The question: which of 13 crystals that contain scandium has an elastic constant C11 of 220.81 GPa, within 10.00 GPa? The elastic constant C11 is calculated with PET-OMAD-S in UPET 0.3.1, one candidate at a time.

The formation energy of every candidate is known from earlier calculations. Here they are.

| candidate | structure | formation energy (eV/atom) |
|---|---|---|
| Sc3GaN4 | P-43m | −1.3994 |
| Sc3TiN4 | Pm-3m | −2.0536 |
| ScBe5 | P6/mmm | −0.2021 |
| NaSc2AgTe4 | P4/mmm | −0.8354 |
| Sc2InN3 | P3m1 | −1.1563 |
| YSc2GaN4 | R3m | −1.5054 |
| Sc2Zn2P2C | P-6m2 | −0.5340 |
| Lu2ScZn9 | P-3m1 | −0.1999 |
| Sc3AlN4 | Pm-3m | −1.8031 |
| Y3Sc2InN6 | P3m1 | −1.5740 |
| Sc4GaN5 | R-3m | −1.7056 |
| LaScPb | I4/mmm | −0.4894 |
| Y2ScInN4 | R3m | −1.3957 |

For crystals that contain scandium, formation energy and elastic constant C11 tend to move in opposite directions. A higher formation energy mostly means a lower elastic constant C11. This trend steers the search. Starting with Sc3AlN4, we obtain 418.61 GPa. We are above the target. We pick a crystal with a higher formation energy. That is NaSc2AgTe4, with −0.8354 eV/atom, and it gives 111.70 GPa. Drawing a straight line through the last two results gives about −1.1794 eV/atom for the formation energy. Of those left, Sc2InN3 (−1.1563 eV/atom) is nearest: 217.50 GPa. This is the crystal we were looking for. Its result matches the target, 220.81 GPa.